Aim: to find the biaxial strain in its plane at which the mean nearest-neighbour distance of NbWSe2S2 (single layer) reaches 2.492 Å, within 0.001 Å. Method: CHGNet 0.3.0 calculations in the chgnet package. Only the settings 0, +1.5, +3 and +4.5 % are available for the calculations.

Run 1, at +4.5 %, gives 2.501 Å.

The current result is too high. It is known that stretching a crystal usually moves its atoms apart, so the search moves to +3 %, where the value is 2.492 Å. The result agrees with the target of 2.492 Å to within the tolerance, so the search is complete after two runs.